The task is to find, among 13 films with (10-10) faces, a crystal with an ionisation energy of 4.89 eV, within 0.10 eV. Candidates are calculated one at a time with PBEsol in SIESTA. The geometries used here had been relaxed with PBE.

For each candidate, the band gap from previous calculations is given in the table below.

| candidate | crystal structure | film | band gap (eV) |
|---|---|---|---|
| Mg2CdO3(10-10) | P-3m1 | 5.4 Å | 0.195 |
| NbGaC2(10-10) | P6_3mc | 5.9 Å | 0.324 |
| Rb2SnF6(10-10) | P-3m1 | 5.4 Å | 5.094 |
| BN(10-10) | wurtzite | 6.6 Å | 4.494 |
| Sn2PbS3(10-10) | P-3m1 | 7.2 Å | 0.492 |
| Sc2AlN3(10-10) | – | 8 Å, Sc at the surface | 0.717 |
| Y2Sc4Al3N9(10-10) | – | 8 Å, Y at the surface | 0.405 |
| Lu2Sc4Al3N9(10-10) | – | 8 Å, Lu at the surface | 0.523 |
| SiGe(10-10) | R-3m | 6.9 Å, H-capped | 1.421 |
| ScAlN2(10-10) | R-3m | 5.3 Å | 0.751 |
| ScAl3O6(10-10) | P-3m1 | 10.9 Å | 3.105 |
| CdTe(10-10) | P3_221 | 13.3 Å | 1.065 |
| SiC(10-10) | P6_3mc | 5.4 Å, H-capped | 3.084 |

In earlier results for films with (10-10) faces, the ionisation energy is mostly higher when the band gap is larger. This relation is used to select the next candidate.

The calculation for BN(10-10), chosen first, gives an ionisation energy of 5.91 eV. The result is too high. The next candidate, ScAl3O6(10-10), has a smaller band gap (3.105 eV) and gives 6.30 eV. Contrary to expectation, ScAl3O6(10-10) gave a result further from the target, so the band gap is not the sole determinant. The search proceeds. Since the value exceeds the target, a crystal with a smaller band gap is chosen next. This is SiGe(10-10), at 1.421 eV, which gives 4.82 eV. The result agrees with the target of 4.89 eV within the tolerance. The search ends with this crystal.